The biaxial strain in the (001) plane at which the strain normal to the plane of Ba2LaTaO6 (C2/m) attains 2.2 %, to within 0.2 %, is to be determined. For this purpose, calculations are carried out with PET-OMAD-S using UPET. The settings open to calculation are restricted to -2, -1, +1 and +2 %.

The search is begun at +1 %, where −1.1 % is obtained.

The value obtained so far is too low. Since a crystal that is stretched in a plane usually gets thinner across it, the next run is made at −2 %, which gives 2.3 %.

With this result the target of 2.2 % is reached within the tolerance, and the search is ended.

Interpolated between the runs, the setting for exactly 2.2 % is about −1.91 %.